## Finding the pressure that gives Ta2NbN3 (P-62m) a chosen density

The task is to find the pressure at which Ta2NbN3 (P-62m) has a density of 12.395 g/cm³, within 0.010 g/cm³, using PBEsol in VASP. The choice is limited to 0, 2, 4 and 8 GPa, since runs are possible only there.

A first run at 2 GPa yields 12.320 g/cm³. The value so far is too low. Since pressure raises the density, the next setting is 8 GPa, which gives 12.535 g/cm³. A straight line through the last two runs reaches the target at about 4.1 GPa. The nearest available setting, 4 GPa, gives 12.393 g/cm³. The result is within the tolerance, and no further run is needed.